The question is which of 13 crystals that contain hafnium has a minimum direct gap of 1.2 eV, within 0.1 eV. The minimum direct gap is calculated for one candidate at a time with rev-vdW-DF2 in CP2K. The structures used were not relaxed with the present method but had been relaxed earlier with PBEsol.

The known values of mean atomic mass for all candidates are given in the following table.

```
candidate              mean atomic mass (u)
BaHfAl2O6 (P4/mmm)                    46.58
HfSnO4 (P2_1/m)                       60.20
Hf3N4 (I-43d)                         84.50
HfSnS4 (Imma)                         70.91
ZrHfO4 (P2_1/m)                       55.62
BaSrHf2O6 (P4/mmm)                    67.79
Hf5GeN8 (Pm)                          76.94
HfNiSi (half-Heusler)                 88.42
ZrHf2TiO8 (C222)                      52.01
Zr4HfO10 (R-3m)                       46.89
HfO2 (P4_2/nmc)                       70.16
ZrHf2SiO8 (I-4m2)                     50.36
Hf2SN2 (P-3m1)                        83.41
```

The choice was guided by a trend seen in earlier results for crystals that contain hafnium: a higher mean atomic mass mostly comes with a smaller minimum direct gap.

A first calculation for ZrHf2TiO8 yields 3.0 eV. Too high a value is obtained, so the search moves to a higher mean atomic mass. HfO2, at 70.16 u, gives 4.8 eV. For HfO2, the result went the wrong way despite its mean atomic mass. Other factors besides mean atomic mass clearly play a part, so further candidates are calculated. As the result is above the target, Hf3N4 was chosen next for its higher mean atomic mass (84.50 u). This gives 2.0 eV. This is too high, so a crystal with a higher mean atomic mass is taken next: HfNiSi, with a mean atomic mass of 88.42 u. It gives 1.2 eV. The search therefore stops here, since this is the crystal that was sought.